# Finding the right biaxial strain in the (100) plane for a target strain normal to the plane in Mg6ZnO7 (C2/m)

My question here is simple: what biaxial strain in the (100) plane brings the strain normal to the plane of Mg6ZnO7 (C2/m) to 0.688 %, give or take 0.060 %? To find out, I ran rigid-ion Morse calculations in LAMMPS. Only the following settings could be computed: -1, -0.5, +0.5 and +1 %.

I started at +0.5 % and got -0.321 %. So far the value was too low. It is well established that a crystal that is stretched in a plane usually gets thinner across it, so the next setting to try was -1 %, and it gave 0.650 %. That is close enough to the target of 0.688 %, so the search ends after two runs.